The biaxial strain in its plane at which PdSeO3 (single layer) attains a specified film height

For PdSeO3 (single layer), the question is which biaxial strain in its plane yields a film height of 4.02 Å, within 0.01 Å. The answer is sought through PBEsol calculations performed with GPAW. Calculations are available only at the following settings: -1.5, 0, +1.5 and +3 %.

A first calculation is made at 0 %, with the result 3.95 Å. The value falls short of the target, and one run alone does not indicate the direction of change. A second run at -1.5 % yields 4.02 Å. The search is complete after two runs: -1.5 % gives 4.02 Å, meeting the target.